At which strain along [001] under uniaxial stress does the volume per atom of MnCoNi3Pd3 (P-4m2) come to 12.37 Å³, within a tolerance of 0.01 Å³? To answer this, a series of PBEsol calculations was run in VASP. Calculations are available only at -2, -1, 0, +1 and +2 %, so the answer can be given only in terms of these settings.

The search begins at 0 %, where the calculation yields 12.43 Å³. The value obtained so far is too high, and since stretching a crystal usually gives it more volume, the next run was placed at -2 %, which gave 12.37 Å³. The result is thus within the tolerance, which concludes the search after two runs.